Calculations with LDA, run in GPAW, are used to find the thickness of a film with (110) faces that gives HfRu (CsCl type) a work function of 4.541 eV within 0.007 eV. Before these calculations, the structures were relaxed with PBEsol, which is not the method used here. The available settings are limited to 6.8, 9.1, 11.3 and 13.6 Å, and no runs can be made at other values.

A first run is made at 11.3 Å. It gives 4.599 eV. Since the result lies above the target and the direction is not yet known, a second run is made at 6.8 Å, giving 4.686 eV.

The last step went the wrong way, so the next run is at 13.6 Å, on the other side. It gives 4.540 eV. This agrees with the target of 4.541 eV within the tolerance. The search stops.